Looking for a volume per atom of 13.399 Å³ within 0.700 Å³ among 13 crystals of space group Cmc2_1, calculating one candidate at a time with PBEsol in Quantum ESPRESSO 7.5.

The mean atomic mass of each candidate is already known:

| candidate | mean atomic mass (u) |
|---|---|
| Ti2SeN2 | 41 |
| Li2GeO3 | 22 |
| Ba2YInSe5 | 97 |
| Al2GaN3 | 28 |
| Ba2YGaS5 | 66 |
| Si2P2O | 27 |
| HfSi2C3 | 45 |
| NbSbO5 | 42 |
| Ba2YScSe5 | 89 |
| K2SiO3 | 26 |
| Mg3Se2S | 44 |
| Li2PbO3 | 45 |
| Li2AgI3 | 84 |

For crystals of space group Cmc2_1, past results show mean atomic mass and volume per atom mostly rising together: a higher mean atomic mass, a larger volume per atom. That steers the search. The first run is Si2P2O, giving 17.979 Å³. Too high, so we chose Li2GeO3, with a lower mean atomic mass of 22 u. It gives 10.624 Å³. The linear estimate points to a mean atomic mass of about 24 u. Closest among the rest is K2SiO3, with 26 u. Result: 16.517 Å³. Search closed after three runs without a hit. Going by the results so far and the rule we used to steer the search, the crystal we want should have a mean atomic mass between 22 u and 26 u, but none of the remaining candidates falls in that window. The closest was Li2GeO3, at 10.624 Å³.